Finding a crystal with a chosen Young's modulus among crystals of space group P-62m that contain silicon

Among 10 crystals of space group P-62m that contain silicon, we search for one with a Young's modulus of 67 GPa within 5 GPa, calculating each candidate separately with SevenNet-0 in SevenNet.

The formation energy of each candidate is known from earlier calculations and is listed in the table below.

| candidate | formation energy (eV/atom) |
|---|---|
| ZnCuSi | 0.046 |
| LiCuSi | −0.139 |
| V10Si3Sn3 | −0.171 |
| ZrHfRe2Si2 | −0.772 |
| Hf3Co3Si2Ge | −0.763 |
| Co3W3Si2Ge | −0.301 |
| Ti3Co3Si2Ge | −0.777 |
| Zr3Co3Si2Ge | −0.753 |
| Ag6Si2B | 0.397 |
| HfRhSi | −1.067 |

Earlier results for crystals of space group P-62m that contain silicon show that those with a higher formation energy mostly have a lower Young's modulus. This was used to guide the choice of the next candidate.

The first calculation, for Ti3Co3Si2Ge, gives 147 GPa. The value lies above the target. The next candidate, LiCuSi, has a higher formation energy of −0.139 eV/atom and gives 67 GPa. LiCuSi meets the target with 67 GPa, after two runs.